Goal: find which of 11 films that contain gallium has an electron affinity of 3.844 eV, within 0.030 eV. We calculate the electron affinity one candidate at a time with PBE in CP2K. Structures come from an earlier relaxation with r2SCAN.

Earlier calculations give the band gap for all candidates, collected in this table.

| candidate | crystal structure | film | band gap (eV) |
|---|---|---|---|
| GaIn3Te4(100) | I-42m | 4.1 Å | 0.7 |
| AlGa2Sb3(11-20) | P3m1 | 8.8 Å | 0.7 |
| YGaIn2N4(010) | Cm | 8.9 Å | 0.7 |
| LuGaO3(11-20) | R3c | 8.1 Å | 2.6 |
| AlGaIn3Sb5(11-20) | R3m | 6.8 Å | 0.2 |
| AlGa2InSb4(11-20) | R3m | 4.4 Å | 1.2 |
| Sc2GaN3(100) | Cmc2_1 | 16.1 Å | 1.2 |
| Al4GaAs5(010) | Cm | 6.0 Å | 0.4 |
| GaIn2Sb2As(11-20) | P3m1 | 8.8 Å | 0.8 |
| Al3Ga3Sb2As4(010) | Cm | 18.8 Å | 0.6 |
| AlGa2As3(100) | Imm2 | 4.0 Å | 1.8 |

For films that contain gallium, past results show band gap and electron affinity mostly moving in opposite directions: a larger band gap, a smaller electron affinity. That steers the search.

We started with Al4GaAs5(010). Its electron affinity comes out at 4.997 eV. Too high, so we chose AlGa2InSb4(11-20), with a larger band gap of 1.2 eV. It gives 3.700 eV. Too low, so we chose GaIn2Sb2As(11-20), with a smaller band gap of 0.8 eV. It gives 3.874 eV. That settles it: this is the crystal we were looking for.